Matching a specified basal-plane phonon-limited resistivity at 300 K among crystals of the CdI2 type

Using the unnamed code and PBEsol, the basal-plane phonon-limited resistivity at 300 K is calculated for candidates from a set of 13 crystals of the CdI2 type, one at a time, until a value within 2.0 μΩ cm of 16.1 μΩ cm is found. Earlier calculations give the following values of Fermi velocity for the candidates.

| candidate | mean Fermi velocity (×10⁵ m/s) |
|---|---|
| TaRe2 | 6.256 |
| Hf2N | 3.006 |
| CaSi2 | 6.495 |
| Nb2Si | 5.721 |
| Cu2Ru | 4.342 |
| Cu2Rh | 3.628 |
| Ag2Pt | 9.026 |
| Cu2Pt | 8.415 |
| Al2Pt | 7.106 |
| TiNb2 | 2.787 |
| Ag2O | 3.874 |
| TaW2 | 7.730 |
| TiW2 | 3.826 |

In earlier results for crystals of the CdI2 type, crystals with a higher Fermi velocity mostly had a lower basal-plane phonon-limited resistivity at 300 K, and this is used to direct the search.

Run 1, Ag2O: 36.1 μΩ cm.

Above target. Selecting a higher Fermi velocity: TaRe2, Fermi velocity 6.256 ×10⁵ m/s, result 13.0 μΩ cm.

Assuming a linear relation between the last two points gives 5.936 ×10⁵ m/s. The remaining candidate closest to this in Fermi velocity is Nb2Si (5.721 ×10⁵ m/s). Its value is 15.3 μΩ cm.

This crystal is the one sought, and the search ends.